## Looking through crystals that contain arsenic for the right density

Which of these 12 crystals that contain arsenic has a density of 5.9 g/cm³, within 0.1 g/cm³? I calculated the density one candidate at a time with PBE+D3(BJ) in GPAW. Here is the known mean atomic mass for every candidate:

```
candidate          mean atomic mass (u)
In4SbAsP2 (Pm)                     89.7
AlGaSbAs (Pmm2)                    73.3
ScTl2AsP2 (P-6m2)                  98.4
VAsCl (Amm2)                       53.8
MgCdAsCl (P3m1)                    61.8
TaAsBr (R3m)                      111.9
GaAsTeSe2 (R3m)                    86.0
GaAsSe2S2 (Pm)                     61.1
ScIn2AsP2 (P-6m2)                  68.6
TaMoAs2Cl2 (Cm)                    82.9
AuAsP2Se7 (C2)                     80.6
MgCdAsCl (P-6m2)                   61.8
```

Earlier results for crystals that contain arsenic show that those with a higher mean atomic mass mostly have a higher density as well. That guides which candidate to try.

ScIn2AsP2 goes first and comes out at 4.2 g/cm³.

That's too low, so next is a crystal with a higher mean atomic mass: In4SbAsP2, at 89.7 u. It gives 5.2 g/cm³.

The last two results, joined by a straight line, point to a mean atomic mass of about 104.5 u. Among the candidates left, ScTl2AsP2 is nearest, with 98.4 u, and gives 5.9 g/cm³.

This crystal fits the target of 5.9 g/cm³. The search ends here.